**Finding the pressure that gives H2C3S2 (P2_1/c) the wanted lattice parameter a**

What we want is the pressure at which H2C3S2 (P2_1/c) has a lattice parameter a of 12.91 Å, give or take 0.04 Å. To find it, we run r2SCAN+D3(BJ) calculations in the unnamed code. Our options for the calculation are 0, 1.5, 3, 4.5 and 6 GPa. Any answer has to be one of these.

First we try 0 GPa, which gives 13.66 Å. We are too high at this point. The physics helps here: pressure usually shortens the lattice parameters. So we move to 1.5 GPa, and that gives 13.31 Å. A linear estimate from the last two runs points to about 3.2 GPa. Taking the nearest available setting, 3 GPa, we get 13.09 Å. A straight line through the last two runs hits the target at about 4.2 GPa. The nearest available setting is 4.5 GPa, and there we get 12.93 Å. Here the result is inside the tolerance, and the search is done after four runs.